Objective: identify which of 11 crystals of three elements has a density of 9.0 g/cm³, within 0.2 g/cm³. The density is calculated for one candidate at a time with PET-OMat-S in UPET. The mean atomic mass of each candidate is already known and is listed below.

| candidate | structure | mean atomic mass (u) |
|---|---|---|
| GdV2Ge2 | I4/mmm | 80.88 |
| CoPdSi2 | P4/mmm | 55.38 |
| Mg2Re2O7 | Fd-3m | 48.46 |
| AlSbAs2 | P-4m2 | 74.65 |
| K2PdF4 | I4/mmm | 37.23 |
| Ca3V2O8 | C2/m | 26.93 |
| VCoSi2 | Pmmm | 41.51 |
| Al6Sb5P | Pmm2 | 66.81 |
| ZrVN2 | Pmm2 | 42.55 |
| NbAl2Ru3 | Cmmm | 75.01 |
| DyNiSb | half-Heusler | 114.32 |

The choice is guided by earlier results for crystals of three elements: in these, the density is mostly higher where the mean atomic mass is higher. For AlSbAs2, the first crystal calculated, the density comes out as 4.3 g/cm³. To raise the result, DyNiSb is chosen, whose mean atomic mass is higher (114.32 u). Its value is 8.9 g/cm³. The search is complete: the crystal sought has been identified after two runs.